The lattice parameter c of PtIr (C2/m) should come to 4.7773 Å (tolerance 0.0020 Å). The pressure is varied, and each setting is calculated with PBE in VASP. Calculations are limited to 0, 2, 4, 6 and 8 GPa.

Starting at 0 GPa, the calculation gives 4.7986 Å. Pressure usually shortens the lattice parameters. With the value too high, that points to 4 GPa as the next setting. Result: 4.7769 Å. Target reached, and the search ends after two runs. Exactly 4.7773 Å lies at about 3.93 GPa by interpolation between runs.